For Tl (hcp), which pressure gives a Fermi velocity of 11.0 ×10⁵ m/s, within 0.1 ×10⁵ m/s? We answer this with calculations in GPAW 26.7.0, using PBE. Calculations can be run only at the following settings: 0, 1.5, 3 and 4.5 GPa.

At 0 GPa, the starting point, the result is 10.5 ×10⁵ m/s. With the first run already at an end of the range and its value too low, there was just one direction left to go. Moving that way to 1.5 GPa gave 11.0 ×10⁵ m/s. That is close enough to the target to count, and the search ends here.